This search runs through 10 crystals that contain platinum to find a net spin moment per atom of 0.53 μB, allowing 0.03 μB. Calculations with revPBE in FLEUR are done for one crystal at a time. Relaxation of the structures was done separately, with PBEsol, before the present calculations.

Values of the density of states near the Fermi level from earlier calculations are given below for all candidates.

\begin{tabular}{lrr}
\hline
candidate & structure & DOS within 0.2 eV of the Fermi level (states/eV per atom) \\
\hline
MnAlFePt & F-43m & 0.57 \\
Fe2NiPt & Pmmm & 0.60 \\
FeNiPt2 & P4/mmm & 0.79 \\
NiPt & WC type & 1.64 \\
Fe2Ni5Pt & P4/mmm & 0.76 \\
NiPtRhRu & Pmmm & 1.73 \\
FeCoNiPt & Pmmm & 0.66 \\
MnPt3 & Cu3Au type & 0.78 \\
MnCuPt & P3m1 & 0.78 \\
Mn2Ni5Pt & P4/mmm & 0.94 \\
\hline
\end{tabular}

Among crystals that contain platinum, a higher density of states near the Fermi level has mostly gone with a smaller net spin moment per atom in earlier results. The choice of candidates follows this.

Starting with NiPtRhRu, the result is 0.00 μB. This is too low, so a crystal with a lower density of states near the Fermi level is next: NiPt, with 1.64 states/eV per atom. It gives 0.54 μB. The result matches the target of 0.53 μB within the tolerance. This crystal is the one looked for.